## Volume per atom as a control on the pressure of PbTe (rock salt)

Using r2SCAN+D4 in the unnamed plane-wave code, we look for the volume per atom that brings the pressure of PbTe (rock salt) to 0.9 GPa, allowing a tolerance of 0.2 GPa. Calculations are available only at the following settings: 31.705, 32.38, 33.055, 33.73 and 34.404 Å³.

A first calculation at 33.055 Å³ gives a value of 1.9 GPa.

The current value is too high, and the physics offers a clear guide here: a smaller volume means a higher pressure. Following this, the search turns to 34.404 Å³, where the value is 0.0 GPa.

A straight line through the last two runs reaches the target at about 33.77 Å³. The nearest available setting is 33.73 Å³, which gives 0.9 GPa.

The value falls within the tolerance, and the search stops here, having used three runs.